We looked for a crystal with a formation energy of −1.5093 eV/atom, within 0.1000 eV/atom, among 12 crystals of space group C2/m. Each candidate was calculated in turn with SevenNet-0 in SevenNet 0.13.0.

Before the search, the mean atomic mass of every candidate was available. These values are listed in the table that follows.

| candidate | mean atomic mass (u) |
|---|---|
| Li5NbO5 | 19 |
| YSc4InN6 | 39 |
| KSrFe4As4 | 65 |
| Si6GeSnO16 | 26 |
| Zr3HfO8 | 48 |
| Li3Al2Bi2 | 70 |
| Ba2Cu3AgO4 | 64 |
| Zr3Hf2Ti2N7 | 59 |
| Hf2NbWC4 | 85 |
| Y2Si2O7 | 31 |
| Ti5SnN6 | 37 |
| NaLiMgGeO4 | 24 |

Earlier results for crystals of space group C2/m had shown that those with a higher mean atomic mass mostly had a higher formation energy, and this guided the choice. A first calculation, for Si6GeSnO16, gave a formation energy of −2.3293 eV/atom. As the value was below the target, YSc4InN6 was calculated next, having a higher mean atomic mass, 39 u. It gave −1.5495 eV/atom. The crystal examined last was accordingly the one being looked for.